### Selecting a crystal from crystals of space group P3 by its formation energy

I search 13 crystals of space group P3 for a formation energy of -1.5484 eV/atom, within 0.0600 eV/atom, calculating each candidate in turn with MACE-MPA-0+D3(BJ) in MACE. The volume per atom of each candidate is known from earlier calculations and is listed below.

| candidate | volume per atom (Å³) |
|---|---|
| Ba2SrSi6N2O12 | 13.575 |
| Na3S2O | 18.543 |
| BiSbI3Cl3 | 37.545 |
| Na4TeSeO6 | 14.578 |
| GaSbI3Cl3 | 34.568 |
| GeSn3O8 | 22.478 |
| TiSi2CO8 | 15.007 |
| Si2GeSnO8 | 18.287 |
| Al4TeSe2S | 25.207 |
| BaNa2MgPNO8 | 12.091 |
| Si2GeCO8 | 13.953 |
| SiGeSn2O8 | 19.767 |
| Si2SnCO8 | 15.027 |

The choice follows what earlier results show for crystals of space group P3, namely that the formation energy tends to rise with the volume per atom. I start with GaSbI3Cl3, which gives -0.9349 eV/atom. Too high, so I move to a smaller volume per atom and pick Al4TeSe2S (25.207 Å³). The result is -0.6173 eV/atom. The rule of thumb fails for Al4TeSe2S: its result is further from the target. So the volume per atom does not settle it, and I keep searching. Since the result exceeds the target, the next candidate is chosen with a smaller volume per atom. This is Si2GeCO8, with a volume per atom of 13.953 Å³, and its calculation yields -2.1377 eV/atom. The straight line through the last two results crosses the target at a volume per atom near 18.315 Å³. The nearest candidate still open is Si2GeSnO8, with 18.287 Å³, and its result is -2.2847 eV/atom. The result for Si2GeSnO8 moved away from the target, against the rule of thumb, so the volume per atom is not all that counts. I continue the search. As the value was too low, I moved to GeSn3O8, whose volume per atom of 22.478 Å³ is larger. It gave -1.5227 eV/atom. The result lies within the tolerance, so this crystal is the one sought.